This entry searches 16 crystals of space group P1 for one whose density is 4.4 g/cm³ to within 0.2 g/cm³. Candidates are calculated one after another with LDA, using GPAW.

What is known beforehand is the mean atomic mass of each candidate, as given below.

| candidate | mean atomic mass (u) |
|---|---|
| Si3GeSe4S4 | 50 |
| Cs2Ge2IBr3Cl2 | 85 |
| Bi2Sb2Te5S | 133 |
| Bi4Sb4Te10SeS | 135 |
| TeSe5 | 87 |
| ZnCu2GeTe2Se2 | 85 |
| GeSeS | 61 |
| Al6GaBP8 | 31 |
| SiGe3Se4S4 | 58 |
| GaSiGe2 | 61 |
| Bi2Sb2Te5Se | 138 |
| Zr2HfTiO8 | 45 |
| ZnBeTeSe | 70 |
| SiGeSe2S2 | 54 |
| Cs2Ge2I2Br3Cl | 94 |
| Al2In4B2Sb3As5 | 80 |

Among crystals of space group P1, a higher mean atomic mass has generally gone together with a higher density in earlier results, which helps to decide which candidate to try.

The search opens with Bi2Sb2Te5Se, for which the result is 7.4 g/cm³. The value is too high, which points to a lower mean atomic mass. The next choice, ZnBeTeSe at 70 u, yields 5.4 g/cm³. A linear estimate through the previous two points places the target at a mean atomic mass near 36 u. Of the untried candidates, Al6GaBP8 with 31 u lies closest and comes out at 2.7 g/cm³. The value is too low, which points to a higher mean atomic mass. The next choice, GeSeS at 61 u, yields 4.3 g/cm³. The result lies within the allowed deviation from the target, and this crystal ends the search.